Here is the question. At which biaxial strain in the (11-20) plane does the minimum direct gap of YAl3Ga2N6 (P3m1) reach 1.92 eV, within 0.02 eV? We answer it with PBE calculations in Quantum ESPRESSO. Nothing between the listed points is computed. The available settings are 0, +1, +2 and +3 %.

The search begins at 0 %, which gives 2.23 eV.

With the extreme setting yielding an excessive value in the first run, the remaining candidates all lie on a single side. The subsequent calculation at +2 % returns 1.92 eV. This is close enough to 1.92 eV. We are done, after two runs.